## Finding the share of Sn replaced by Hf that gives SiGeSn2O8 (C2) a chosen band gap

I tried to determine the share of Sn replaced by Hf at which SiGeSn2O8 (C2) reaches a band gap of 3.36 eV, allowing a deviation of 0.10 eV. All runs were done with PBEsol in VASP 6.6.1. Only 0, 25, 50, 75 and 100 % could be used as settings in my runs.

The first calculation was at 25 %, and the result was 2.97 eV. The first result was too low. To see which direction would bring it up, I also calculated at 0 % and got 2.63 eV. I drew a straight line through my last two results, which crosses the target near 54 %. The nearest setting available was 50 %, giving 3.36 eV. That is close enough to the target of 3.36 eV, and the search ended after three runs.